Using WC in SIESTA, I searched 13 crystals of space group R-3m for a maximum zone-centre phonon frequency without LO shift of 135 cm⁻¹, within 20 cm⁻¹, one calculation at a time.

The table below lists the bulk modulus for every candidate, taken from earlier calculations.

```json
[
  {"candidate": "Sn2SeO3", "bulk modulus (GPa)": 74.6},
  {"candidate": "Hg2SeS", "bulk modulus (GPa)": 87.6},
  {"candidate": "TiCuO2", "bulk modulus (GPa)": 169.7},
  {"candidate": "CoCu", "bulk modulus (GPa)": 203.4},
  {"candidate": "In2BrCl", "bulk modulus (GPa)": 23.7},
  {"candidate": "Al2NiAg", "bulk modulus (GPa)": 128.6},
  {"candidate": "Pb2SO", "bulk modulus (GPa)": 81.5},
  {"candidate": "Ta2Al3Co", "bulk modulus (GPa)": 186.1},
  {"candidate": "Na4HgAs2", "bulk modulus (GPa)": 22.7},
  {"candidate": "KYS2", "bulk modulus (GPa)": 46.8},
  {"candidate": "CaPbF4", "bulk modulus (GPa)": 86.4},
  {"candidate": "Sr2AsBr", "bulk modulus (GPa)": 32.5},
  {"candidate": "ZnPbS2", "bulk modulus (GPa)": 84.6}
]
```

Earlier results offer a useful hint for crystals of space group R-3m. Those with a higher bulk modulus mostly also have a higher maximum zone-centre phonon frequency without LO shift, so I chose with that in mind.

1. The search opens with Pb2SO, whose maximum zone-centre phonon frequency without LO shift turns out to be 285 cm⁻¹.
2. Since the value is too high, I chose In2BrCl, with a bulk modulus of 23.7 GPa, which is lower. The result is 124 cm⁻¹.

So this is the crystal the search was meant to find.